Which of 8 crystals of space group Pmma that contain germanium has a mean nearest-neighbour distance of 2.373 Å, within 0.030 Å? We calculate the mean nearest-neighbour distance with PBE in VASP 6.6.1, one candidate at a time.

The table below lists the mean atomic mass of each candidate, which is already known.

```
candidate  mean atomic mass (u)
ZrTiGe2                   71.09
WGeO5                     48.07
LaGeNO2                   51.51
SiGe                      50.36
GeSn                      95.67
PdPt3SiGe                132.06
Sr6SiGeO2                 65.84
HfTiSiGe                  81.77
```

The choice of candidate is guided by earlier results for crystals of space group Pmma that contain germanium, in which a higher mean atomic mass mostly came with a larger mean nearest-neighbour distance.

The search starts with HfTiSiGe, which gives 2.699 Å.

That is too high. Moving to a lower mean atomic mass, we take WGeO5, whose mean atomic mass is 48.07 u. Its result is 1.898 Å.

Drawing a straight line through the previous two points, the target should be near a mean atomic mass of 68.05 u. The nearest remaining candidate is Sr6SiGeO2, at 65.84 u, which gives 2.688 Å.

From a linear estimate, a mean atomic mass of about 58.75 u should hit the target. Of the remaining crystals, LaGeNO2 is closest at 51.51 u, and its result is 2.067 Å.

The search ends without finding the crystal. As the rule guiding the search and the results so far suggest, its mean atomic mass should be between 51.51 u and 65.84 u. No candidate that has not yet been tried lies in this interval. Of the crystals computed, LaGeNO2 gave the closest value, 2.067 Å.